Strain along [001] under uniaxial stress required for a given volume per atom in Cd2Sb2O7 (Fd-3m)

The search determines the strain along [001] under uniaxial stress at which the volume per atom of Cd2Sb2O7 (Fd-3m) reaches 12.68 Å³ to within 0.01 Å³, using PBEsol calculations in VASP. Results are available solely for 0, +1, +2 and +3 %.

At 0 % the result is 12.51 Å³. With the current value too low, the search moves to +1 %, because stretching a crystal usually gives it more volume. This setting gives 12.56 Å³. By a straight line through the two latest runs, the target lies at about +3.4 %, so +3 % is next, giving 12.67 Å³. The result matches the target of 12.68 Å³ within the tolerance, so the search ends after three runs.